### A search among crystals of three elements for a given band gap

The target is a band gap of 0.9 eV, within 0.2 eV. There are 10 crystals of three elements to choose from. Each is calculated in turn with G0W0@PBEsol in VASP 6.6.1. These calculations start from structures relaxed with a different method, rev-vdW-DF2.

The mean atomic mass is known for all candidates. It is listed below.

| candidate | structure | mean atomic mass (u) |
|---|---|---|
| LiPO3 | R3m | 17 |
| W2TeSe3 | P3m1 | 122 |
| WMoSe4 | P-6m2 | 99 |
| WMoTe4 | P-6m2 | 132 |
| Mo2Te3Se | P3m1 | 109 |
| WMoS4 | P-6m2 | 68 |
| NaPO3 | R3m | 20 |
| B2PN | Pmm2 | 17 |
| ScBN2 | P3m1 | 21 |
| CdSnO2 | Cm | 66 |

For crystals of three elements, earlier results link the mean atomic mass and the band gap. A higher mean atomic mass mostly means a smaller band gap. The choice of candidates follows this rule. The first candidate is W2TeSe3. Its band gap comes out at 1.2 eV. Since the value is too high, we move to a higher mean atomic mass. The candidate is WMoTe4 (132 u), which gives 1.0 eV. This crystal is the one we looked for. The search ends here.